Calculations with PBEsol in VASP show at which pressure the net spin moment per atom of MnSe (NiAs type) comes to 1.67 μB, within 0.05 μB. The calculations can be done at 0, 4, 8 and 16 GPa only.

First, a run at 0 GPa. It gives 1.93 μB. The search started from an extreme setting. That run gave a value that was too high. All remaining settings therefore lie on one side. The next choice was 4 GPa, which gave 1.70 μB. The result lies within the tolerance. No further runs are needed.